At which strain along [0001] under uniaxial stress does the volume per atom of CoNiTe2 (P-3m1) reach 17.741 Å³? A deviation of 0.010 Å³ is allowed. The runs use PBEsol in SIESTA. The settings at which a calculation may be performed are restricted to -2, -1, 0, +1 and +2 %.

The first run is at 0 %. It gives 17.669 Å³.

So far the result was too low. It is known that stretching a crystal usually gives it more volume. That pointed to +1 % as the next setting. The run gave 17.741 Å³.

This is within the tolerance. The search ends here.